This search looked among 9 crystals of space group Cm for one with a volume per atom of 11.55 Å³, within 0.60 Å³. Candidates were calculated one after another using PBE in VASP.

The table below gives the known mean atomic mass of each candidate.

| candidate | mean atomic mass (u) |
|---|---|
| AlIn4SbP4 | 73.19 |
| Sc2Al2SiO8 | 23.07 |
| Al2GaBP4 | 32.30 |
| ZnAl | 46.18 |
| Al2GaIn4BSb8 | 97.99 |
| W4Si5C3 | 75.98 |
| GaIn3O6 | 51.02 |
| Al3InBP5 | 36.14 |
| TiNbVO6 | 31.97 |

Earlier results for crystals of space group Cm showed that those with a higher mean atomic mass mostly had a larger volume per atom. This guided the choice of candidates.

The search started from AlIn4SbP4, which gave 26.94 Å³.

Since the value was too high, Sc2Al2SiO8 was calculated next, as its mean atomic mass of 23.07 u was lower. The result was 11.17 Å³.

With 11.17 Å³, Sc2Al2SiO8 came within the tolerance, and the search stopped after two runs.